# Finding the strain along [111] under uniaxial stress that gives GaP (zinc blende) the wanted volume per atom

I looked for the strain along [111] under uniaxial stress that brings the volume per atom of GaP (zinc blende) to 20.34 Å³, within 0.03 Å³, using PBEsol in Quantum ESPRESSO. For reference, the setup only allows runs at -2, -1, 0, +1 and +2 %.

First run: -2 %, giving 19.83 Å³.

As the value is too low and stretching a crystal usually gives it more volume, the search shifts to 0 %. That run gave 20.08 Å³.

A straight-line fit to the last two runs points to about +2.1 %. The nearest setting is +2 %, with a result of 20.33 Å³.

This one is inside the tolerance, which ends the search.

Below is the full list of runs, in the same order as they were carried out.

| strain (%) | volume per atom (Å³) |
|---|---|
| -2 | 19.83 |
| 0 | 20.08 |
| 2 | 20.33 |